To find the strain along [110] under uniaxial stress that gives CdCu2SnSe4 (I-42m) a volume per atom of 24.30 Å³ (within 0.01 Å³), I ran UPET with PET-MAD-S 1.6+D3(BJ) at several settings. We can only run it at 0, +1, +2 and +3 %.

The starting point was 0 %, which gave 24.14 Å³. We are too low at this point. It is known that stretching a crystal usually gives it more volume. That points to +1 %, which gives 24.21 Å³. A straight line through the two latest results hits the target near +2.3 %. The nearest setting is +2 %, and there the result was 24.28 Å³. The value moved the right way but didn't get there. So I pushed on to +3 %, which gave 24.34 Å³. Neither +2 % nor +3 % is within the tolerance, though 24.30 Å³ lies between their results. They are neighbours, so nothing is left to try. The nearer one is +2 %, at 24.28 Å³. A linear estimate gives about +2.3 %.